For Hf3Se5S (R3), the task is to tune the biaxial strain in the (0001) plane until the in-plane stress is 1.6 GPa, within 0.2 GPa. Each setting is calculated with r2SCAN+D3(BJ) in VASP. The available settings are -1, -0.5, +0.5 and +1 %, and any answer must come from this list.

The first run, at +0.5 %, gives 0.8 GPa.

Our current value was too low. Physics helps here: more stretching needs more tensile stress. That fixes the side of the next setting, +1 %, and the run there gave 1.5 GPa.

That meets the target of 1.6 GPa within the tolerance, which ends the search after two runs.